## A search of films that contain magnesium by ionisation energy

The question is which of 16 films that contain magnesium has an ionisation energy of 5.443 eV, within 0.100 eV. I calculated the ionisation energy for one candidate at a time, with r2SCAN in VASP.

The band gap of every candidate is already known from earlier calculations. I have listed them below.

<table>
<tr><th>candidate</th><th>crystal structure</th><th>film</th><th>band gap (eV)</th></tr>
<tr><td>Mg3HgSe2S2(11-20)</td><td>P3m1</td><td>10.4 Å</td><td>2.15</td></tr>
<tr><td>Mg2SeS(110)</td><td>P4/mmm</td><td>8.0 Å</td><td>2.95</td></tr>
<tr><td>MgZn3Cd2O6(10-10)</td><td>P31m</td><td>15.3 Å</td><td>1.37</td></tr>
<tr><td>MgSe(001)</td><td>rock salt</td><td>8.2 Å</td><td>2.49</td></tr>
<tr><td>Mg3Zn2CdO6(10-10)</td><td>P31m</td><td>14.9 Å</td><td>2.07</td></tr>
<tr><td>MgTe(11-20)</td><td>wurtzite</td><td>9.1 Å</td><td>3.35</td></tr>
<tr><td>MgHgTe2(11-20)</td><td>R3m</td><td>4.6 Å</td><td>2.28</td></tr>
<tr><td>MgCd5SeS5(10-10)</td><td>P31m</td><td>6.2 Å</td><td>2.60</td></tr>
<tr><td>Cs2MgCdBr6(10-10)</td><td>P-3m1</td><td>19.7 Å</td><td>3.99</td></tr>
<tr><td>KMgBi(100)</td><td>P4/nmm</td><td>12.2 Å</td><td>0.81</td></tr>
<tr><td>MgZnCd3Te5(11-20)</td><td>R3m</td><td>9.0 Å</td><td>2.11</td></tr>
<tr><td>MgZn4S5(100)</td><td>Imm2</td><td>3.8 Å</td><td>3.51</td></tr>
<tr><td>MgSiAs2(110)</td><td>I-42d</td><td>8.4 Å</td><td>1.11</td></tr>
<tr><td>MgZn3Cd2S6(10-10)</td><td>P31m</td><td>5.9 Å</td><td>2.95</td></tr>
<tr><td>MgGa2SiN4(100)</td><td>I-42m</td><td>9.1 Å</td><td>0.36</td></tr>
<tr><td>Mg2Si(311)</td><td>antifluorite</td><td>22.9 Å</td><td>0.21</td></tr>
</table>

Earlier results for films that contain magnesium show that those with a larger band gap mostly have a higher ionisation energy. I used that to choose among the candidates.

1. The search began with MgZnCd3Te5(11-20). That gives 5.651 eV.
2. The value is too high. Next came Mg3Zn2CdO6(10-10), with a smaller band gap of 2.07 eV. That gives 6.008 eV.
3. With Mg3Zn2CdO6(10-10), the rule of thumb failed. Other factors besides band gap matter here. To bring the value down, we move to MgZn3Cd2O6(10-10), which has a smaller band gap (1.37 eV). Its result is 5.822 eV.
4. The result is above the target. I moved to a crystal with a smaller band gap, KMgBi(100) with 0.81 eV. It comes out at 3.660 eV.
5. The linear estimate from the last two results points to a band gap near 1.27 eV. The closest remaining candidate is MgSiAs2(110), with 1.11 eV. Its result is 5.377 eV.

So this is the crystal that meets 5.443 eV.